What we want is the pressure at which GaBP2 (P-4m2) has a lattice parameter c of 5.096 Å, give or take 0.003 Å. To find it, we run PBEsol calculations in VASP. Here the choice is fixed in advance: a run is possible at 0, 1.5, 3 and 4.5 GPa and at no other setting.

First we try 0 GPa, which gives 5.132 Å. So far the result is too high. We know that pressure usually shortens the lattice parameters. That points us to 1.5 GPa, which comes out at 5.114 Å. Drawing a straight line through these two points, the target falls at roughly 3.0 GPa. We go to 3 GPa, the closest setting we can use, and get 5.097 Å. Close enough to 5.096 Å, and the search ends after three runs.

To keep track, the table below lists every run in the order we made them.

```
pressure (GPa),c (Å)
0,5.132
1.5,5.114
3,5.097
```